At what strain along [1-100] under uniaxial stress does AlGa4In3Se8 (P3m1) arrive at a mean nearest-neighbour distance of 2.5326 Å, give or take 0.0004 Å? The search below answers this with PBE+D3(BJ) calculations in VASP. Because runs can only be performed at -1, 0, +1 and +2 %, the question comes down to choosing among these settings.

The first run, at +2 %, gives 2.5412 Å. It is known that stretching a crystal usually moves its atoms apart. Since the value found so far is too high, the search shifts accordingly to +1 %, where the result is 2.5396 Å. The direction was right and the distance too short. Going on to 0 % gives 2.5381 Å. Heading the right way but not yet far enough, the search pushes on to -1 %, where the result is 2.5324 Å. This result is close enough to the target of 2.5326 Å, and the search stops. To reach exactly 2.5326 Å, interpolation between the runs points to about -0.96 %.